On the strain along [110] under uniaxial stress required for a given uniaxial stress of SiC (zinc blende)

Which strain along [110] under uniaxial stress brings the uniaxial stress of SiC (zinc blende) to −4.674 GPa, within 0.900 GPa? Calculations with PBE+D3(BJ) in CP2K can answer this. It should be said that the calculations are restricted to -2, -1, +1 and +2 %.

At +2 %, the calculation gives 8.992 GPa.

At this point the result is too high. It is known that more stretching needs more tensile stress, so the search moves to +1 %. This gives 4.620 GPa.

Linearly, the target would be reached at about −1.1 %. The nearest setting available is −1 %, and it yields −4.872 GPa.

That is close enough to the target of −4.674 GPa, and the search concludes after three runs.